Among 11 crystals of four elements, one is sought whose mean nearest-neighbour distance equals 2.3176 Å, to within 0.0200 Å. Candidates are calculated one after another with r2SCAN, using the unnamed plane-wave code. The table below gives the mean atomic mass, known in advance, for every candidate.

<table>
<tr><th>candidate</th><th>structure</th><th>mean atomic mass (u)</th></tr>
<tr><td>Cd2AgCCl</td><td>P4/mmm</td><td>76.0</td></tr>
<tr><td>Si4Ge2SnC</td><td>P3m1</td><td>48.5</td></tr>
<tr><td>ZnCu2GeTe4</td><td>I-4</td><td>96.9</td></tr>
<tr><td>In4SbAsP2</td><td>R3m</td><td>89.7</td></tr>
<tr><td>GaBiTeO6</td><td>P312</td><td>55.8</td></tr>
<tr><td>MgTi4InC2</td><td>P-6m2</td><td>44.3</td></tr>
<tr><td>ZrCo6Si3Ge3</td><td>P-6m2</td><td>57.5</td></tr>
<tr><td>Ti3CoNi4Si4</td><td>Pm</td><td>45.8</td></tr>
<tr><td>Zr2HfAlN</td><td>Cmcm</td><td>80.4</td></tr>
<tr><td>Al3NiCuRu</td><td>Cmcm</td><td>50.7</td></tr>
<tr><td>KScZr2O6</td><td>Pmm2</td><td>36.2</td></tr>
</table>

Earlier results for crystals of four elements show that those with a higher mean atomic mass mostly have a larger mean nearest-neighbour distance, and this tendency guides the choice of candidates.

The initial candidate, KScZr2O6, gives a value of 2.0924 Å. As the result is too low, ZrCo6Si3Ge3 is chosen next, its mean atomic mass of 57.5 u being higher. It produces 2.3777 Å. Joining the last two results by a straight line indicates a mean atomic mass of roughly 53.0 u for the target. The nearest remaining candidate is Al3NiCuRu (50.7 u), which gives 2.4670 Å. For Al3NiCuRu, the result moved away from the target in spite of the rule of thumb. Evidently the mean atomic mass is not all that matters, and further candidates are considered. Since the value exceeds the target, the search turns to a crystal with a lower mean atomic mass, namely Ti3CoNi4Si4 (45.8 u). The result is 2.3367 Å. This crystal is therefore the one sought, and the search concludes.